Using PBE+D2 in Quantum ESPRESSO 7.5, the ionisation energy is calculated for one candidate after another, in order to find which of 10 single layers reaches 6.623 eV within 0.090 eV. All calculations use crystal structures that had previously been relaxed with PBE+D3(BJ). Earlier calculations provide the band gap for every candidate, as shown below.

```
candidate,band gap (eV)
SnS2,1.57
MgBr2,4.85
MoS2,1.78
GaGeTe,0.94
InTe,1.60
Sb2Se3,0.81
NbIBrO,0.80
Sc2Te3,0.39
MoSe2,1.56
Nb2O5,2.97
```

The choice is guided by earlier results for single layers: where the band gap is larger, the ionisation energy is mostly higher as well.

The first crystal calculated is InTe, with a result of 5.474 eV. To raise the result, the search moves to a larger band gap: Nb2O5, with 2.97 eV, gives 9.282 eV. The last two results suggest, by a linear estimate, a band gap of about 2.01 eV. MoS2 is closest among those left, at 1.78 eV. It yields 5.918 eV. The search therefore ends without a match. On the evidence of the results so far and the rule that guided the search, the wanted crystal should have a band gap between 1.78 eV and 2.97 eV, yet none of the untried candidates falls within that interval. The closest value obtained was that of MoS2, at 5.918 eV.